For YSc2InN4 (P4mm), the biaxial strain in the (001) plane is changed until the maximum zone-centre phonon frequency without LO shift is 603.5 cm⁻¹, within 0.9 cm⁻¹. All runs are done with r2SCAN in VASP. Only the values -2.25, -1.5, -0.75 and 0 % can be sampled in the calculations.

The starting point is 0 %. It gives 622.1 cm⁻¹. Run one used the outermost setting, and the value came out too high. The remaining settings are all on one side. The search moved to -1.5 %. This run gave 608.2 cm⁻¹.

A straight line through the last two runs reaches the target at about -2.01 %. The nearest available setting is -2.25 %, which gives 603.5 cm⁻¹. This is within the tolerance of the target. The search ends here.